Task: among 13 crystals of space group P-6m2, find one with a density of 5.173 g/cm³, within 0.200 g/cm³. Method: TPSS. Program: VASP. One candidate per run. Each candidate's mean atomic mass is already available:

| candidate | mean atomic mass (u) |
|---|---|
| TiTaCN | 63.7 |
| ZrRuN2 | 55.1 |
| ZrVN2 | 42.5 |
| In7Sb | 115.7 |
| NiMo5 | 89.7 |
| TaWCN | 97.7 |
| Sc2GaInO6 | 37.0 |
| In7P | 104.3 |
| BaPtGe | 135.0 |
| Sc2GaInSe6 | 74.8 |
| Mg2PBr | 39.9 |
| TiNbAlC | 44.9 |
| YMn6Ge4Sn2 | 72.8 |

Guide for the search: in earlier results for crystals of space group P-6m2, the density is mostly higher where the mean atomic mass is higher. Start with TiTaCN. The run gives 9.794 g/cm³. The last result is too high, so the search moves to a lower mean atomic mass. Sc2GaInO6 (37.0 u) gives 5.027 g/cm³. It matches 5.173 g/cm³ within the tolerance. The search ends with this crystal.